Calculations with r2SCAN in VASP 6.6.1 are carried out at several settings of share of Se replaced by S in order to determine where the transverse speed of sound of CdSe (zinc blende) reaches 1.83 km/s, within 0.01 km/s. Calculations are available only at the following settings: 0, 25, 50, 75 and 100 %.

An initial calculation at 25 % yields 1.71 km/s. This is too low. Since a single run does not show in which direction to move, a second run is made at 0 %, giving 1.66 km/s. A straight line through the last two runs reaches the target at about 85 %. The nearest available setting is 75 %, which gives 1.83 km/s. This result is within the tolerance, and the search ends after three runs.